### Looking through crystals of space group I-42m to match a required density

The task was to find which of 12 crystals of space group I-42m had a density of 7.3 g/cm³, within 0.1 g/cm³. The density was calculated with r2SCAN in the unnamed plane-wave code for one candidate at a time. The table below gives the mean atomic mass of every candidate, which was known before the search.

```
candidate   mean atomic mass (u)
Ga4Sn3Pb                  105.28
GaCu2BS4                   41.98
Ga4CN2O                    41.86
In4CN2O                    64.41
YTiAl2O6                   28.67
MgZn3O4                    35.56
ZnAg2SnS4                  66.01
Al4GeSb2Te                 68.96
AlNi2AgTe4                 95.33
AlAgHg2Te4                130.80
Cu3AsS4                    49.23
Al4CN2O                    20.49
```

Earlier results showed a trend for crystals of space group I-42m: those with a higher mean atomic mass mostly had a higher density. This guided which candidate was tried. First, In4CN2O was calculated, giving a density of 6.7 g/cm³. Since the result was below the target, I moved to a higher mean atomic mass and took Al4GeSb2Te (68.96 u). This gave 4.1 g/cm³. Contrary to the rule of thumb, the result for Al4GeSb2Te was further from the target. So the mean atomic mass was not all that counted, and I carried on with the search. Since the result was below the target, I moved to a higher mean atomic mass and took Ga4Sn3Pb (105.28 u). This gave 7.3 g/cm³. This was the crystal that was being looked for, so the search ended.